Let's find the biaxial strain in the (0001) plane at which the strain normal to the plane of In4SbAs3 (P3m1) hits -0.7 %, within 0.1 %. We use VASP 6.6.1 with PBEsol for each run. The list of possible settings is short: -1.6, -0.8, +0.8 and +1.6 %. Nothing outside that list can be run.

At +0.8 %, our first calculation comes out at -0.5 %.

The result is too high. It helps to recall that a crystal that is stretched in a plane usually gets thinner across it. Following that, we try +1.6 %, which gives -1.0 %.

No setting hits the target here. The neighbours +0.8 % and +1.6 % bracket -0.7 %, yet both miss by more than the tolerance. The nearest result comes from +0.8 %, at -0.5 %, and a straight line between the two puts the crossing near +1.12 %.